At which pressure does the lattice parameter a of Zn3Ni2Si (Fd-3m) come to 10.590 Å, within 0.010 Å? This is answered by PBE calculations carried out in VASP. Only 0, 3, 6 and 9 GPa are supported as settings for new runs.

At 0 GPa, a value of 10.735 Å is obtained. It is known that pressure usually shortens the lattice parameters. With the current value too high, 6 GPa was therefore chosen next, and 10.589 Å was obtained. This is within the tolerance, and the search ends. Interpolating between the runs, a value of exactly 10.590 Å is expected at about 5.96 GPa.